Looking through gold-doped crystals that contain silicon for the right substitution energy

Here is how I searched 10 gold-doped crystals that contain silicon for a substitution energy of 2.339 eV, to within 0.050 eV. Each candidate was calculated separately with PET-OMat-S in UPET.

The table below lists the change in volume per atom of each candidate, which I took from earlier calculations.

```
candidate,crystal structure,defect,change in volume (%)
CdSiAs2,I-42d,"Au-doped, cell of 40 atoms",-0.6
ZnCdSi2As4,I-4,"Au-doped, cell of 64 atoms",0.3
CoNiSi4,P4/mmm,"Au-doped, cell of 24 atoms",4.1
Co2PdPtSi2,P-4m2,"Au-doped, cell of 24 atoms",0.8
TaIrSi,Pnma,"Au-doped, cell of 24 atoms",0.9
Pd6Si2Ge,P-62m,"Au-doped, cell of 27 atoms",0.7
CoPdSi4,P4/mmm,"Au-doped, cell of 24 atoms",1.3
NiSi2,fluorite,"Au-doped, cell of 24 atoms",4.2
PdSi,Pnma,"Au-doped, cell of 32 atoms",1.0
Co2NiRuSi8,P4/mmm,"Au-doped, cell of 24 atoms",3.3
```

Earlier results for gold-doped crystals that contain silicon show that those with a larger change in volume per atom mostly have a higher substitution energy, so I used that to guide my choice. For Au-doped PdSi, my first calculation, I got 1.398 eV. That was too low. I tried Au-doped CoNiSi4 next, with a change in volume per atom of 4.1 %, which is larger, and found 2.062 eV. As the last result was too low, the search moved to a larger change in volume per atom and took Au-doped NiSi2 (4.2 %), giving 2.344 eV. So this one fits, and I did not need to look further.